The aim is to find which of 11 point defects in crystals that contain carbon has a change in volume per atom of 3.548 %, within 0.200 %. The change in volume per atom is calculated with PBEsol in VASP 6.6.1, one candidate at a time. From earlier calculations, the candidates have the following distances to the site's neighbours.

```
candidate  crystal structure                      defect  mean distance to neighbours (Å)
CrMoC2              P6_3/mmc                    12.5% Co                            2.068
ZrHfCN                  P3m1  Ti-doped, cell of 36 atoms                            2.242
NbSiC2                P6_3mc                    8.33% Ta                            2.074
HfTaC2                P4/mmm                     6.25% N                            2.302
Zr2CN                   R-3m  Se-doped, cell of 28 atoms                            2.531
W2C                    P-31m   N-doped, cell of 27 atoms                            2.115
Ge7SnC4                 P3m1                     8.33% P                            2.480
Li2Fe2CS                P4mm  As-doped, cell of 24 atoms                            2.310
HfTa2C3               I4/mmm   P-doped, cell of 30 atoms                            2.400
HfNbC2                 P-6m2   P-doped, cell of 36 atoms                            2.454
Si2GeC                 P-4m2                    12.5% Al                            2.082
```

Earlier results for point defects in crystals that contain carbon show that those with a larger distance to the site's neighbours mostly have a larger change in volume per atom, which guides the choice.

The change in volume per atom of Si2GeC with 12.5% Al, the first candidate, comes out as 0.794 %. This is too low, so a crystal with a larger distance to the site's neighbours is next: HfTaC2 with 6.25% N, at 2.302 Å. It gives −0.184 %. Against the rule of thumb, HfTaC2 with 6.25% N moved the result away from the target. The distance to the site's neighbours is not all that counts, and the search goes on. Since the value falls short of the target, Se-doped Zr2CN follows, with a larger distance to the site's neighbours (2.531 Å) and a result of 4.412 %. A straight line through the last two results puts the target at a distance to the site's neighbours of about 2.488 Å. Of those left, Ge7SnC4 with 8.33% P comes nearest (2.480 Å) and gives 3.577 %. With the target of 3.548 % met within tolerance, this crystal ends the search. In total, four runs were made.